Here is a search problem. For NbSi5C6 (P3m1), at which biaxial strain in the (0001) plane does the strain normal to the plane come to 0.27 % within 0.05 %? The runs use PBEsol in the unnamed plane-wave code. Keep in mind that results can be obtained for -1.6, -0.8, +0.8 and +1.6 % only, so those are the settings we can check.

At -1.6 %, the first calculation gives 0.54 %. With the result too high, we use a piece of physics: a crystal that is stretched in a plane usually gets thinner across it. That puts the next setting at -0.8 %, and the calculation gives 0.27 %. That is close enough to the target of 0.27 %, and we can stop.